## Search over biaxial strain in the (0001) plane for a target density in K2PtC2 (P-3m1)

The question was at which biaxial strain in the (0001) plane the density of K2PtC2 (P-3m1) reaches 3.91 g/cm³, within 0.02 g/cm³. We answered it with PBE calculations in GPAW 26.7.0. Runs were only possible at -2, -1, 0, +1 and +2 %.

We started at 0 %, which gave 4.05 g/cm³. Because stretching a crystal usually lowers its density and the last result was too high, the next setting followed directly: +1 %. Its run gave 3.98 g/cm³. A linear estimate from the last two runs gave about +2.0 %. At +2 %, the nearest available setting, the result was 3.90 g/cm³. It lay within the tolerance, and the search stopped there.